**Which of the crystals that contain cadmium has the formation energy we want**

The goal is to find, among 11 crystals that contain cadmium, one with a formation energy of -0.51 eV/atom to within 0.05 eV/atom. We compute the formation energy candidate by candidate, using PBE in VASP 6.6.1.

The table below lists the mean nearest-neighbour distance of each candidate, known from earlier calculations.

| candidate | structure | mean nearest-neighbour distance (Å) |
|---|---|---|
| YCd2Ge2 | P-3m1 | 2.785 |
| Cd2Hg2TeSeS2 | Pm | 2.641 |
| CdCu3O4 | P3m1 | 1.989 |
| ZrCd3 | Cu3Au type | 3.131 |
| MnZnCd2Se4 | Cm | 2.550 |
| CdPb2Cl6 | I4/mmm | 2.753 |
| CdPbSe2 | R3m | 2.762 |
| CdCo2Sb2P6O24 | R-3 | 1.616 |
| Cd3BrCl3F2 | Fmm2 | 2.389 |
| Cd2FeAgTe4 | Cm | 2.702 |
| Cd5HgTe6 | P3m1 | 2.870 |

Earlier results for crystals that contain cadmium show that those with a larger mean nearest-neighbour distance mostly have a higher formation energy, so we use that to choose. The first candidate is Cd5HgTe6, and it gives -0.40 eV/atom. The result exceeds the target, and the search turns to a smaller mean nearest-neighbour distance. The choice is YCd2Ge2, at 2.785 Å, which yields -0.31 eV/atom. Here the rule of thumb fails, since YCd2Ge2 ends up further from the target, so something besides the mean nearest-neighbour distance plays a part. With the last result too high, Cd2Hg2TeSeS2 follows (mean nearest-neighbour distance 2.641 Å, which is smaller), and it gives -0.35 eV/atom. Taking a straight line through the last two results, the target lands at a mean nearest-neighbour distance near 2.065 Å, so we try CdCu3O4, at 1.989 Å, and get -0.52 eV/atom. Here we have it: this crystal is the one we wanted.